To find the biaxial strain in the (0001) plane giving Li3N (P6/mmm) a maximum zone-centre phonon frequency without LO shift of 686.5 cm⁻¹ (tolerance 0.8 cm⁻¹), a series of r2SCAN+D4 calculations was run in the unnamed plane-wave code. Runs are limited to -2, -1, 0, +1 and +2 %.

The search starts at 0 %, with a result of 691.0 cm⁻¹. This is above the target. Since one run does not show which direction to take, a second run is made at −1 %. It gives 686.9 cm⁻¹. This meets the target of 686.5 cm⁻¹ within the tolerance, and the search stops here.